The search covers 12 crystals that contain nitrogen. The goal is a maximum zone-centre phonon frequency without LO shift of 734 cm⁻¹, within 7 cm⁻¹. Each candidate is calculated in turn with PET-MAD-S 1.6 in UPET 0.3.1.

The mean nearest-neighbour distance of each candidate is known from earlier calculations. The table lists it.

| candidate | mean nearest-neighbour distance (Å) |
|---|---|
| TiWN (P3m1) | 2.0921 |
| HfMo4CN4 (Imm2) | 2.1332 |
| ScGa5N6 (Cm) | 1.9509 |
| YScAl2N4 (P2/m) | 2.1413 |
| CsN3 (I4/mcm) | 1.7476 |
| Hf2TiTaN4 (I-4m2) | 2.1996 |
| Hf5C2N3 (I4/mmm) | 2.2654 |
| Ta2NbN3 (P-6) | 2.0734 |
| ScTiCN (R3m) | 2.1797 |
| Y2ScInN4 (Pmmm) | 2.3503 |
| TiNbN2 (R3m) | 1.9752 |
| Ti4TaC2N3 (R3m) | 2.1383 |

Earlier results on crystals that contain nitrogen give a trend. Where the mean nearest-neighbour distance is larger, the maximum zone-centre phonon frequency without LO shift is mostly lower. The choice of candidate follows it.

1. The first candidate is Hf2TiTaN4. Its maximum zone-centre phonon frequency without LO shift comes out at 543 cm⁻¹.
2. This is below the target. A candidate with a smaller mean nearest-neighbour distance is needed, and YScAl2N4 (2.1413 Å) is chosen. It gives 720 cm⁻¹.
3. A linear estimate from the last two results gives a mean nearest-neighbour distance of about 2.1367 Å. The nearest remaining candidate is Ti4TaC2N3, with 2.1383 Å. Its result is 645 cm⁻¹.
4. Against the rule of thumb, Ti4TaC2N3 moved the result further from the target. The mean nearest-neighbour distance alone does not settle it. The search continues. We are below the target. So we look for a smaller mean nearest-neighbour distance. TiWN, at 2.0921 Å, gives 565 cm⁻¹.
5. The result for TiWN moved away from the target, against the rule of thumb. So the mean nearest-neighbour distance is not all that counts. The search goes on. Since the value is too low, we look for a smaller mean nearest-neighbour distance. Ta2NbN3 has 2.0734 Å, and its result is 689 cm⁻¹.
6. The value is too low. So the next pick is ScGa5N6, whose mean nearest-neighbour distance is smaller, at 1.9509 Å. It gives 736 cm⁻¹.

This is the crystal sought. The search took six runs.